### Matching a target effective electron mass among crystals that contain lithium

This search uses LDA in SIESTA to calculate the effective electron mass of 10 crystals that contain lithium, one at a time, until one comes to 0.268 mₑ within 0.020 mₑ. Here is the minimum direct gap for each candidate, taken from earlier calculations.

```
candidate   structure  minimum direct gap (eV)
Li5SbO5          C2/m                      3.1
LiInS2           P3m1                      0.6
NaLi5As2         P3m1                      1.4
LiMgBO3          C2/c                      4.9
LiAlS2           P3m1                      1.5
Na2Li2TeSe        R3m                      2.2
LiAl2AgTe4        I-4                      2.0
NaLiBr2        P4/mmm                      4.5
Li2TaNbO6         R-3                      3.0
LiGe2N3        Cmc2_1                      3.0
```

For crystals that contain lithium, earlier data suggest the minimum direct gap and the effective electron mass mostly rise together: a larger minimum direct gap usually means a larger effective electron mass. This steers the search.

The first candidate is LiInS2, with an effective electron mass of 0.164 mₑ.

The result is below the target. Moving to a larger minimum direct gap, we try LiAlS2 (1.5 eV), which gives 0.255 mₑ.

So LiAlS2 is the match, at 0.255 mₑ, found after two runs.